For HfO2 (rutile), the aim is a lattice parameter a of 4.303 Å, within 0.030 Å, and the quantity to be varied is the share of Hf replaced by Si. The calculations were carried out at the SevenNet-l3i5 level in SevenNet. Calculations are, however, available only at 0, 25, 50, 75 and 100 %, so the answer must be drawn from these settings alone.

The first run, at 50 %, gives 4.561 Å. The result lies above the target, but one run cannot indicate the direction to move. A second run at 100 % gives 4.233 Å. As the target is bracketed by 50 % and 100 %, the next point is taken at 75 %, within that interval, giving 4.401 Å. The available settings do not permit the target to be met. The results for 75 % and 100 %, which are neighbours, lie on either side of 4.303 Å, yet each misses it by more than the tolerance. 100 % gives the closest value, 4.233 Å. A straight line between the two results crosses the target at around 90 %.

The table that follows sets out all of these runs in the sequence in which they were performed.

| share replaced (%) | a (Å) |
|---|---|
| 50 | 4.561 |
| 100 | 4.233 |
| 75 | 4.401 |